Biaxial strain in the (001) plane as a means of setting the volume per atom of Li2PdH4 (I4/mmm)

We seek the biaxial strain in the (001) plane at which the volume per atom of Li2PdH4 (I4/mmm) equals 10.0 Å³ to within 0.1 Å³. The calculations use MACE-MPA-0 as implemented in MACE. Runs are limited to -3, -1.5, 0, +1.5 and +3 %, and no intermediate settings are available.

Starting at 0 %, we obtain 9.8 Å³. So far the value is too low. It is known that stretching a crystal usually gives it more volume. The search therefore moves to +1.5 %, which gives 10.1 Å³. The result is within the tolerance of the target value, so no further runs are needed.